# Determination of the shear strain between [100] and [001] yielding a specified minimum direct gap for BaTiO3 (Amm2)

A minimum direct gap of 2.801 eV, within 0.002 eV, was sought for BaTiO3 (Amm2) by varying the shear strain between [100] and [001]. All runs were performed with WC in PySCF 2.15.1. The crystal structures had previously been relaxed with r2SCAN. Runs are restricted to the settings 0, +1.12, +2.25 and +3.38 %.

The search was begun at 0 %, where 2.652 eV was obtained. Since the first run, at the outermost setting, gave too low a value, only one direction was left open. Accordingly, +2.25 % was examined next, and 2.796 eV was obtained. Since the last step approached the target without reaching it, the setting was moved further, to +3.38 %, yielding 2.800 eV. The target is thus reached at +3.38 %, with 2.800 eV.